This part of the data set asks at which pressure the lattice parameter c of FeCo6Pt7 (P4/mmm) reaches 25.2267 Å, within 0.0300 Å. The answer comes from calculations with EAM in LAMMPS. Within this data set, results can only be looked up at 0, 2.5, 5 and 10 GPa.

Starting at 0 GPa, the calculation gives 25.3734 Å.

The value so far is too high. Since pressure usually shortens the lattice parameters, the next run uses 2.5 GPa, which gives 25.2316 Å. Since this falls within the tolerance, the search is complete.